Screening crystals of space group P6_3/mmc that contain tellurium by volume per atom

The aim is to find, among 8 crystals of space group P6_3/mmc that contain tellurium, one whose volume per atom comes to 25.07 Å³, within 0.70 Å³. I ran PBEsol in VASP 6.6.1 for one candidate at a time.

The table below gives the known mean atomic mass of every candidate.

\begin{tabular}{lr}
\hline
candidate & mean atomic mass (u) \\
\hline
SnTe2 & 125 \\
BiTe & 168 \\
BeTe & 68 \\
HgTe & 164 \\
CdTe & 120 \\
PbTe & 167 \\
BaTe & 132 \\
MoTe2 & 117 \\
\hline
\end{tabular}

The choice of candidates follows earlier results for crystals of space group P6_3/mmc that contain tellurium: there, those whose mean atomic mass is higher mostly have a volume per atom that is larger as well.

I calculated CdTe first. The result was 32.94 Å³.

The result was above the target, so the next run was BeTe, with its lower mean atomic mass of 68 u. It gave 24.93 Å³.

Since this result is within the tolerance, I stopped here. This is the crystal the search was for.